Searching crystals that contain zirconium for a wanted formation energy

The goal here is to find, among 9 crystals that contain zirconium, one with a formation energy of -2.60 eV/atom, within 0.09 eV/atom. Candidates were calculated one after another with PBEsol in VASP. Below are the candidates with their mean atomic mass, a property known in advance.

\begin{tabular}{lrr}
\hline
candidate & structure & mean atomic mass (u) \\
\hline
ZrHfSn2Pb4O12 & Amm2 & 76.4 \\
Zr2NbCN2 & Pm & 52.6 \\
Zr2WMoO10 & Cm & 44.4 \\
ZrNb4N5 & Immm & 53.3 \\
ZrNb2SiO8 & Pmm2 & 36.1 \\
ZrCo6Pt4Si2 & P-6m2 & 98.6 \\
ZrTiCr2N4 & P2/m & 37.4 \\
Zr3In2Ag3 & Pmm2 & 103.4 \\
Zr8TeSe3N8 & Imm2 & 60.3 \\
\hline
\end{tabular}

Within crystals that contain zirconium, the mean atomic mass and the formation energy have mostly risen together in earlier results: a higher mean atomic mass, a higher formation energy. That helps decide where to look.

A first calculation for Zr8TeSe3N8 yields a formation energy of -1.71 eV/atom.

That is too high, so a crystal with a lower mean atomic mass comes next: ZrNb2SiO8, with a mean atomic mass of 36.1 u. It gives -2.58 eV/atom.

This crystal meets the target of -2.60 eV/atom and is the one we wanted. The search took two runs.